**The biaxial strain in the (001) plane at which TaAlPb2O6 (P4/mmm) reaches a target volume per atom**

Calculations with PBE in SIESTA were used to find the biaxial strain in the (001) plane at which TaAlPb2O6 (P4/mmm) has a volume per atom of 12.709 Å³, within 0.010 Å³. The accessible settings are restricted to -1, -0.5, 0, +0.5 and +1 %.

The initial run at +1 % resulted in 12.785 Å³.

So far the result is too high. It is known that stretching a crystal usually gives it more volume. The search therefore moves to +0.5 %. There the value is 12.707 Å³.

This meets the tolerance. In total, the search required two runs.

Between the runs, the value of 12.709 Å³ would be reached at roughly +0.513 %.